Out of 11 crystals of space group Pm-3m, I want one whose density of states near the Fermi level comes to 0.19 states/eV per atom within 0.02 states/eV per atom. The calculations use r2SCAN-L in VASP, and I do them for one candidate at a time.

The mean atomic mass is already known for every candidate and is listed below.

```
candidate,mean atomic mass (u)
TaNb3C4,63.5
Hf3TaC4,95.6
Sc3AlO,35.6
HfV3C4,47.4
Sc3GaO,44.1
Sc3InO,53.1
Zr3TaC4,62.8
Ti3TaC4,46.6
ZrV3C4,36.5
TaV3C4,47.7
NbV3C4,36.7
```

Earlier results for crystals of space group Pm-3m show that those with a higher mean atomic mass mostly have a lower density of states near the Fermi level. This relation guides the choice among the candidates. For Sc3AlO, the first candidate, I get 0.69 states/eV per atom. Above the target, so next comes TaNb3C4, whose mean atomic mass is higher at 63.5 u. It gives 0.37 states/eV per atom. The value lies above the target, which points to a higher mean atomic mass. The next candidate is Hf3TaC4, with 95.6 u, and it yields 0.18 states/eV per atom. That matches the target of 0.19 states/eV per atom, and the search ends after three runs.